## Setting biaxial strain in the (0001) plane to reach a chosen mean nearest-neighbour distance in GaSe (P6_3/mmc)

For GaSe (P6_3/mmc), the question is which biaxial strain in the (0001) plane yields a mean nearest-neighbour distance of 2.467 Å, within 0.001 Å. The answer is sought through PBE+D3(BJ) calculations performed with GPAW. Results can be obtained at -2.4, -1.2, 0, +1.2 and +2.4 %. Intermediate or additional settings are not available.

The run at -1.2 % returns 2.459 Å. At this stage the result is too low. It is known that stretching a crystal usually moves its atoms apart. The search therefore moves to +1.2 %, where the value is 2.474 Å. The straight line through the previous two results meets the target at about +0.1 %. Taking the nearest available setting, 0 %, the value obtained is 2.467 Å. With this result inside the tolerance, the search stops.